We look for the strain along [0001] under uniaxial stress at which the maximum zone-centre phonon frequency without LO shift of NiBi (NiAs type) reaches 217.5 cm⁻¹ within 2.0 cm⁻¹, and answer this with LDA calculations in CP2K 2026.2. Calculations are possible at -2, -1, 0, +1 and +2 % and at no intermediate or further settings.

The search begins at 0 %, where the result is 226.7 cm⁻¹. The value is too high. With only one run we cannot tell the direction, so we try -1 % as well and obtain 236.6 cm⁻¹. The last two runs, joined by a straight line, point to about +0.9 %. At +1 %, the nearest available setting, the result is 217.7 cm⁻¹. The value falls within the tolerance, and the search concludes here.